This memo covers a search through 10 films with (100) faces for an ionisation energy of 5.8 eV, with a tolerance of 0.1 eV. I run PBEsol calculations in GPAW with local orbitals on one candidate at a time. Earlier calculations give the band gap for each candidate, as follows.

| candidate | crystal structure | film | band gap (eV) |
|---|---|---|---|
| NaInTeSe(100) | C2/m | 4.0 Å | 2.090 |
| ZrTiO4(100) | C2/m | 12.1 Å | 2.960 |
| In2TeS(100) | Pmn2_1 | 8.4 Å | 0.921 |
| AlGaInBiSb4(100) | I-4 | 12.8 Å | 0.578 |
| ZrGeO4(100) | C2/m | 16.9 Å | 3.202 |
| In2BSb3(100) | Imm2 | 4.2 Å | 0.917 |
| Mg3ZnSnO5(100) | – | 9 Å, Sn at the surface | 0.690 |
| In2Te5(100) | I4/m | 12.0 Å | 0.922 |
| ZnO(100) | P4_2/mnm | 11.0 Å | 0.969 |
| Mg2Zn3Te5(100) | Imm2 | 8.8 Å | 2.120 |

I picked the candidate using earlier results for films with (100) faces, where the ionisation energy is mostly higher when the band gap is larger. The first calculation, for ZrTiO4(100), gives an ionisation energy of 7.4 eV. Above the target, so next comes In2Te5(100), whose band gap is smaller at 0.922 eV. It gives 5.1 eV. Since the result is below the target, I picked a crystal with a larger band gap: NaInTeSe(100), at 2.090 eV. It gives 5.8 eV. The result meets the target value 5.8 eV, so this is the crystal I was looking for.